### Search among crystals that contain rubidium for a given bulk modulus

I searched 12 crystals that contain rubidium for a bulk modulus of 41 GPa within 1 GPa. The bulk modulus of each candidate was computed individually with PBEsol in VASP.

I list below the volume per atom of the candidates, as known from earlier calculations.

```
candidate,structure,volume per atom (Å³)
RbPbI3,cubic perovskite,48.358
Rb2AgBiCl6,Fm-3m,29.945
RbCl,CsCl type,29.382
RbO,P6_3/mmc,20.515
Rb2SnBr6,Fm-3m,33.341
Rb2KTaNb2O9,P3m1,13.108
RbAg2I3,Cmcm,37.157
RbLiS,P6_3/mmc,24.378
RbK2Au3Sb2,R3m,30.548
Rb2PtCl4,P4/mmm,31.565
RbK3Cl4,Pm-3m,31.765
CsRbKCrF6,F-43m,17.439
```

The choice was guided by earlier results for crystals that contain rubidium, in which a larger volume per atom mostly came with a lower bulk modulus.

1. A first calculation for Rb2AgBiCl6 gave 30 GPa.
2. This is too low, so I turned to a crystal with a smaller volume per atom: RbLiS, whose volume per atom is 24.378 Å³. It gave 28 GPa.
3. Contrary to the rule, RbLiS took the value further from the target, which shows that the volume per atom alone does not decide. To bring the value up, I chose RbO, whose volume per atom is smaller at 20.515 Å³. Its result was 28 GPa.
4. The value was too low. CsRbKCrF6 has a smaller volume per atom (17.439 Å³) and gave 41 GPa.

The calculation for CsRbKCrF6 gave 41 GPa, which meets the target of 41 GPa.